The task is to find which of 11 films with (11-20) faces that contain phosphorus has an electron affinity of 4.0 eV, to within 0.1 eV. We work through the candidates one by one. The calculations use LDA in GPAW 26.7.0. The structures used here come from an earlier relaxation with PBE.

The table below lists the band gap of each candidate. These values come from earlier calculations.

```
candidate	crystal structure	film	band gap (eV)
AlGaIn2P4(11-20)	P3m1	10.1 Å	1.444
Ga2SbP(11-20)	–	8 Å, Sb at the surface	1.017
Al2PN(11-20)	R3m	3.5 Å	2.737
AlGa2P3(11-20)	P3m1	7.8 Å	1.247
In6BiSb3P2(11-20)	–	7 Å, P at the surface	0.367
In2B2AsP3(11-20)	–	7 Å, As at the surface	0.444
GaAlP2(11-20)	P3m1	3.9 Å	1.995
Ga2PN(11-20)	P3m1	7.1 Å	0.992
BeGeAsP(11-20)	R3m	3.8 Å	1.132
GaInAsP(11-20)	R3m	4.1 Å	1.683
InBP2(11-20)	–	7 Å, P at the surface	0.536
```

Earlier results for films with (11-20) faces that contain phosphorus show a trend. Those with a larger band gap mostly have a smaller electron affinity. I used this to choose the next candidate.

First we calculate AlGa2P3(11-20). It gives 4.5 eV.

That value is too high. We move to a larger band gap and take GaAlP2(11-20), whose band gap is 1.995 eV. The result is 4.1 eV.

This is within the tolerance. So this crystal is the one, found after two runs.